Screening crystals that contain titanium by density

I searched 10 crystals that contain titanium for a density of 5.416 g/cm³, allowing 0.100 g/cm³ either way, calculating one candidate at a time with r2SCAN+rVV10 in VASP.

The mean atomic mass of each candidate was already known. I list it below.

| candidate | mean atomic mass (u) |
|---|---|
| Y2Ti2O7 (Fd-3m) | 35.05 |
| TiNb (P-6m2) | 70.39 |
| CdTiO3 (Pna2_1) | 41.65 |
| Ti4Ni3PtGe4 (P-43m) | 71.10 |
| TiTeSe (P3m1) | 84.81 |
| Ti3PO2 (P-3m1) | 34.43 |
| TiVGe (P4/nmm) | 57.15 |
| Ti2SiO2 (I-4m2) | 31.16 |
| Ce2TiO6 (P-3m1) | 47.12 |
| ZrTiN2Cl2 (Pmm2) | 39.67 |

Earlier results show that, among crystals that contain titanium, a higher mean atomic mass mostly goes with a higher density. This guided which candidate I tried next.

I started with Ce2TiO6, whose density came out as 6.564 g/cm³.

The result was above the target, so the next run was Ti2SiO2, with its lower mean atomic mass of 31.16 u. It gave 3.303 g/cm³.

From a linear estimate through the last two results, the target lies near a mean atomic mass of 41.50 u. The closest remaining candidate is CdTiO3, at 41.65 u. It gave 6.298 g/cm³.

A linear estimate from the last two results points to a mean atomic mass of about 38.56 u. Among those left, ZrTiN2Cl2 with 39.67 u comes closest, and its result was 3.643 g/cm³.

After four runs, I stopped the search without a match. Judging from the results so far and the rule that guided the search, the wanted crystal should have a mean atomic mass between 39.67 u and 41.65 u, but none of the untried candidates lies in that range. The closest result was that of CdTiO3, at 6.298 g/cm³.